The aim is to identify, among 9 films that contain zinc, one with an ionisation energy of 5.975 eV within 0.030 eV. The candidates are calculated one after the other with PBE+D3(BJ) in SIESTA. The crystal structures had been relaxed beforehand with PBE. From earlier calculations, the band gap is known for each of the candidates. The table below gives these values.

| candidate | crystal structure | film | band gap (eV) |
|---|---|---|---|
| Zn3CdS4(11-20) | P3m1 | 9.8 Å | 2.43 |
| ZnCd2Te3(100) | I-4m2 | 6.8 Å | 1.67 |
| Mg2ZnTe2S(11-20) | P3m1 | 6.5 Å | 2.19 |
| MgZnSe2(10-10) | P6_3mc | 3.6 Å | 2.74 |
| ZnCdTe2(11-20) | P3m1 | 9.0 Å | 1.95 |
| Zn4CdTeS4(11-20) | R3m | 8.0 Å | 1.93 |
| ZnCd2Se3(100) | I-4m2 | 6.4 Å | 1.70 |
| MgZnO2(100) | Pmn2_1 | 8.3 Å | 2.25 |
| ZnS(11-20) | R3m | 7.7 Å | 2.94 |

In earlier results for films that contain zinc, the ionisation energy mostly rises with the band gap, a larger band gap going with a higher ionisation energy. This trend guides the selection.

For the first candidate, ZnCd2Te3(100), the calculation gives 5.213 eV. To raise the result, a crystal with a larger band gap is required, and MgZnSe2(10-10), with 2.74 eV, is selected. It gives 5.989 eV. The result lies within the tolerance of the target, so this is the crystal that was looked for, and the search is concluded after two runs.